Matching a wanted maximum zone-centre phonon frequency without LO shift within crystals of space group R-3m

I looked for a crystal among 10 crystals of space group R-3m whose maximum zone-centre phonon frequency without LO shift is 221 cm⁻¹ to within 20 cm⁻¹, computing one at a time with SevenNet-l3i5 in SevenNet. The mean nearest-neighbour distance of every candidate is already known from previous calculations:

```
candidate   mean nearest-neighbour distance (Å)
ZrCr3N4                                    2.11
VMnN2                                      2.05
TiMo2B6                                    1.97
GaPd3BiS2                                  2.53
SnSiO4                                     1.69
YAgO2                                      2.14
Li2Pd3TeO8                                 1.99
FeCoNi6                                    2.41
Ni2Cu3Rh3                                  2.49
FeNi4Pt2                                   2.53
```

The choice uses a trend from earlier results for crystals of space group R-3m: where the mean nearest-neighbour distance is larger, the maximum zone-centre phonon frequency without LO shift is mostly lower. The first candidate is VMnN2, with a maximum zone-centre phonon frequency without LO shift of 586 cm⁻¹. Above the target. A larger mean nearest-neighbour distance is tried with FeCoNi6 (2.41 Å), which gives 265 cm⁻¹. Joining the last two results by a straight line, the target falls at a mean nearest-neighbour distance of about 2.46 Å. Next is Ni2Cu3Rh3, at 2.49 Å: 209 cm⁻¹. That is the one, so no further candidates need to be checked.